This search concerns CaLa2TiO6 (P2_1/c). We want its volume per atom to come to 13.414 Å³, within 0.007 Å³, by choosing the strain along [010] under uniaxial stress. Each setting is calculated with PBEsol in VASP. Only a fixed set of settings is available. These are -1.5, -0.75, 0, +0.75 and +1.5 %.

The first setting tried is 0 %. It yields 13.345 Å³.

Our value is too low. It is known that stretching a crystal usually gives it more volume. This points to +1.5 % as the next setting. With +1.5 %, the value is 13.411 Å³.

The result agrees with 13.414 Å³ within the tolerance. The search ends after two runs.